We look for the biaxial strain in the (0001) plane at which the density of PbI2 (CdI2 type) reaches 5.861 g/cm³, within 0.020 g/cm³, and answer this with rev-vdW-DF2 calculations in VASP 6.6.1. At present the workflow accepts just the settings -3, -1.5, 0, +1.5 and +3 %.

We begin with a run at 0 %, which gives 6.025 g/cm³.

The last run leaves the value too high. It is known that stretching a crystal usually lowers its density. Accordingly, the next run takes +3 %, giving 5.856 g/cm³.

That meets the tolerance, and the search for 5.861 g/cm³ ends here.